Locating the biaxial strain in the (0001) plane at which Cu (hcp) attains a given Fermi velocity

At which biaxial strain in the (0001) plane does the Fermi velocity of Cu (hcp) come to 10.34 ×10⁵ m/s, within 0.01 ×10⁵ m/s? This was determined from PBE calculations performed in SIESTA. Runs are available at -2, -1, 0, +1 and +2 % and at no other settings.

At +2 %, the initial run gave a value of 10.16 ×10⁵ m/s.

The result at the limiting setting was too low, which left a single direction open for the search. The value obtained with +1 % was 10.21 ×10⁵ m/s.

The last two results, joined by a straight line, point to about -1.6 %. A calculation at the nearest available setting, -2 %, gave 10.42 ×10⁵ m/s.

From a linear estimate through the last two runs, the target should be reached at roughly -0.9 %. At -1 %, the closest accessible setting, the value was 10.34 ×10⁵ m/s.

With this value inside the tolerance, the search was concluded.

All of the runs discussed so far are collected in the following table, in the sequence in which they were performed.

| strain (%) | mean Fermi velocity (×10⁵ m/s) |
|---|---|
| 2 | 10.16 |
| 1 | 10.21 |
| -2 | 10.42 |
| -1 | 10.34 |